## Identifying a crystal with a set effective hole mass among crystals that contain sulfur

Among 9 crystals that contain sulfur, we search for one with an effective hole mass of 0.37 mₑ within 0.01 mₑ. Candidates are computed one by one using OFR2 in VASP.

As a starting point, the table below gives the band gap of each candidate from earlier calculations.

```
candidate,band gap (eV)
ScCdPS (R3m),2.0
Ba5Se4S (Immm),2.1
MgPb2SeS2 (P-3m1),0.4
CdPb2SeS2 (P-3m1),0.7
Cd4Te2SeS (Cm),0.7
AlCdPS (R3m),2.0
Bi4TeSO4 (Cmmm),0.4
Cu2HgSiS4 (I-42m),0.5
Mg5Se4S (Immm),2.1
```

Among crystals that contain sulfur, a larger band gap has mostly gone with a larger effective hole mass in earlier results. The choice of candidates follows this trend.

We begin with MgPb2SeS2, obtaining 0.25 mₑ. Next is CdPb2SeS2, whose band gap of 0.7 eV is larger. Its result is 0.52 mₑ. A straight line through the last two results puts the target at a band gap of about 0.5 eV. Closest among those left is Cu2HgSiS4 (0.5 eV), which gives 0.37 mₑ. The result matches the target of 0.37 mₑ, so this crystal is the one sought.